Calculations with r2SCAN in VASP are used to find the pressure at which Mg2C3 (Pnnm) has a lattice parameter c of 3.62 Å, to within 0.01 Å. No settings other than 0, 3, 6 and 12 GPa were considered in the runs.

The first calculation, at 3 GPa, results in 3.66 Å. The result is too high, and pressure usually shortens the lattice parameters. The next setting is therefore 6 GPa, for which 3.62 Å is obtained. This is within the tolerance, and the search is ended.